The question is which of 9 crystals of three elements has a Young's modulus of 233.1 GPa, within 9.0 GPa. I calculate the Young's modulus with SevenNet-0 in SevenNet, one candidate at a time.

We already have the volume per atom for every candidate from earlier calculations. They are:

| candidate | volume per atom (Å³) |
|---|---|
| MgSiO3 (R-3) | 9.08 |
| Mg4CdS5 (R3m) | 23.72 |
| Hf3WO8 (P1) | 11.69 |
| ZnAl2O4 (spinel) | 9.77 |
| SrGe2O5 (P-1) | 12.49 |
| GdYN2 (P4/mmm) | 15.24 |
| VCrB2 (Cm) | 8.74 |
| Ca3SnSe (Pm-3m) | 31.86 |
| Ca3In2Bi4 (Pnnm) | 32.99 |

I let earlier results for crystals of three elements guide the choice. In those, the Young's modulus is mostly lower where the volume per atom is larger. The first candidate is Hf3WO8, with a Young's modulus of 174.3 GPa. Since the result lies below the target, I pick VCrB2, whose volume per atom is smaller at 8.74 Å³. It gives 273.7 GPa. From the last two results, a straight line gives about 9.94 Å³ for the volume per atom. I take ZnAl2O4 (9.77 Å³), the nearest candidate left, and get 231.7 GPa. It falls within the tolerance, so this crystal is the one, found after three runs.